Target: a maximum zone-centre phonon frequency without LO shift of 258.4 cm⁻¹ (within 20.0 cm⁻¹) among 15 crystals that contain gallium. Candidates are calculated one at a time with PET-MAD-S 1.6 using UPET.

For every candidate the mean atomic mass is available beforehand:

```
candidate,structure,mean atomic mass (u)
Ga2InBi2P,P3m1,117
GaIn6Sb7,R3m,115
ScAl2GaN4,R3m,28
Ga4In3As7,R3m,82
GaIn2Bi3,Imm2,154
AlGaCu6F12,R-3m,35
Ga2In2P3F3,R3,52
Ga5InSb6,P3m1,99
Al7GaP8,Pm,32
GaInTe2,I222,110
GaBAs2,R3m,58
BaLiGaF6,P312,36
ScAlGaN3,I4mm,31
ZrGa,WC type,80
Al2GaInSe6,P-3m1,71
```

Within crystals that contain gallium, earlier data link a higher mean atomic mass with a lower maximum zone-centre phonon frequency without LO shift in most cases. This guides the choice, and the rule is not applied beyond crystals that contain gallium.

The first candidate is Al2GaInSe6, with a maximum zone-centre phonon frequency without LO shift of 380.6 cm⁻¹. This is too high, so a crystal with a higher mean atomic mass is next: Ga5InSb6, with 99 u. It gives 220.5 cm⁻¹. By linear estimate from the last two results, the target lies near a mean atomic mass of 92 u. The closest remaining candidate, Ga4In3As7 at 82 u, gives 266.9 cm⁻¹. Ga4In3As7 meets the target with 266.9 cm⁻¹, after three runs.